**Selection among crystals of two elements by density**

The task is to find, among 12 crystals of two elements, one with a density of 3.080 g/cm³ ± 0.200 g/cm³. The candidates are calculated one after another with PBE in VASP. The following table gives the known mean atomic mass of every candidate.

```
candidate             mean atomic mass (u)
Bi3S (P-6m2)                           165
Ge2F3 (Pm-3m)                           40
TiH5 (I4/mmm)                            9
ZrB2 (I4/mcm)                           38
Tl2As3 (R-3m)                          127
Sn3Cl2 (P-3m1)                          85
BSe (I4/mcm)                            45
Al2P3 (P-3m1)                           29
Na2Hg (antifluorite)                    82
KI (Imm2)                               83
InSe (P2_13)                            97
K3Ge (Cu3Au type)                       47
```

Among crystals of two elements, earlier results show a common trend: the higher the mean atomic mass, the higher the density, in most cases. This trend directs the search. We start with BSe, which gives 4.496 g/cm³. Since the value exceeds the target, we turn to a crystal with a lower mean atomic mass, Al2P3 (29 u). Its result is 2.984 g/cm³. With a result this close to 3.080 g/cm³, this crystal is the one looked for, and the search is complete.